This search covers 11 crystals of two elements. The aim is a minimum optical phonon frequency of 210.41 cm⁻¹, within 10.00 cm⁻¹, calculated with WC in SIESTA 5.4.2, one crystal after another.

The table lists the volume per atom of every candidate, taken from earlier calculations.

| candidate | structure | volume per atom (Å³) |
|---|---|---|
| FeAu3 | Cu3Au type | 16.2 |
| NbP | I4_1md | 15.7 |
| LiC6 | P6/mmm | 8.7 |
| AlB2 | P6/mmm | 8.6 |
| SnO2 | P4_2/mnm | 12.4 |
| Cu2Ru | antifluorite | 15.1 |
| LuH2 | fluorite | 10.1 |
| LaAu | Cmcm | 26.3 |
| TiZn3 | Cu3Au type | 14.2 |
| SiSn | wurtzite | 27.4 |
| BP | wurtzite | 11.8 |

For crystals of two elements, earlier results link a larger volume per atom to a lower minimum optical phonon frequency in most cases. That guides which candidate comes next.

The calculation for FeAu3, our first pick, gives 91.49 cm⁻¹.

The result lies below the target. Next is TiZn3, whose volume per atom is smaller (14.2 Å³), and it yields 176.55 cm⁻¹.

We fit a straight line to the last two results and find a volume per atom of about 13.4 Å³. Among the rest, SnO2 (12.4 Å³) is nearest. It gives 66.98 cm⁻¹.

SnO2 goes the wrong way despite its volume per atom. The volume per atom alone does not decide the outcome, and the search goes on. Since the value is too low, we try LiC6, which has a smaller volume per atom (8.7 Å³). Result: 205.45 cm⁻¹.

That settles it. This crystal is the one sought, found after four runs.